Goal: a volume per atom of 12.19 Å³ for CaMnO2 (C2/m), within 0.02 Å³, by adjusting the biaxial strain in the (001) plane. All runs use rigid-ion Morse in LAMMPS 22 Jul 2025. Runs are possible at -2.4, -1.6, -0.8 and 0 %, and at no settings outside this list.

Starting at 0 %, I get 12.31 Å³.

So far the result has been too high. Stretching a crystal usually gives it more volume, which is why I chose −0.8 % for the next run. The result was 12.19 Å³.

With that, the target is met and no further runs are needed.